### Finding the pressure that gives Si7Ge (Cmm2) a chosen density

At which pressure does the density of Si7Ge (Cmm2) come to 2.70 g/cm³, within 0.01 g/cm³? This is answered with calculations using PET-OMAD-S in UPET 0.3.1. The choice is limited to 0, 1.5, 3 and 4.5 GPa, because runs were possible only at these settings.

The search begins at 0 GPa, and the result there is 2.61 g/cm³. Up to this point the value was too low. It is known that pressure raises the density, so the search moved to 1.5 GPa and obtained 2.65 g/cm³. A linear estimate based on the last two runs points to about 3.4 GPa. We therefore run at 3 GPa, the closest available setting, and obtain 2.70 g/cm³. The result lies close enough to 2.70 g/cm³ to count as a match, and the search stopped here.